I tried to determine the strain along [100] under uniaxial stress at which Ba4TaGaO8 (C2/m) reaches a mean nearest-neighbour distance of 2.2357 Å, allowing a deviation of 0.0010 Å. All runs were done with MACE-MPA-0 in MACE. My calculations are limited to the settings 0, +1.2, +2.4 and +3.6 %.

I started at +2.4 % and got 2.2401 Å. The value so far was too high. Since stretching a crystal usually moves its atoms apart, I moved to 0 %, which gave 2.2246 Å. Using the last two runs for a linear estimate, I expected the target at roughly +1.7 %. At +1.2 %, the closest setting I had, the result was 2.2351 Å. Since this lies within the tolerance, I took it as the final result and stopped.

I have collected every run in the following table, keeping the order in which they were done.

```
strain (%),mean nearest-neighbour distance (Å)
2.4,2.2401
0,2.2246
1.2,2.2351
```